Which of 13 crystals of four elements has a density of 4.78 g/cm³, within 0.20 g/cm³? The density is calculated for one candidate at a time, with PBEsol in the unnamed plane-wave code.

The following table lists the candidates with their mean atomic mass, known beforehand.

| candidate | structure | mean atomic mass (u) |
|---|---|---|
| Au2PbSbP | Amm2 | 150.77 |
| Hg4Te2SeS | P3m1 | 146.07 |
| Zr3Ti2Pb5O15 | Cm | 65.82 |
| LiGaMo2O8 | P-1 | 33.05 |
| MgBiSbO6 | P4_2nm | 50.12 |
| AlCu2BSe4 | I-4 | 60.10 |
| ZrTiPb2O6 | P4mm | 64.95 |
| Li2CeYSe4 | C2/m | 69.85 |
| ZrHf3Si2C2 | Pm | 88.36 |
| Sr2CdWO6 | I4/m | 56.75 |
| ZrTiGe2O6 | Pmm2 | 38.03 |
| TiCuRhW | P4mm | 99.54 |
| LaYV2O8 | I-4 | 38.14 |

For crystals of four elements, earlier results link the mean atomic mass and the density. A higher mean atomic mass mostly means a higher density. The choice of candidates follows this rule. The first candidate is LaYV2O8. Its density comes out at 5.11 g/cm³. The value exceeds the target. LiGaMo2O8, whose mean atomic mass is lower at 33.05 u, is calculated next. It gives 4.24 g/cm³. This is under the target. Next is ZrTiGe2O6, with a higher mean atomic mass of 38.03 u. The result is 4.83 g/cm³. This matches the target of 4.78 g/cm³. The search stops with this crystal.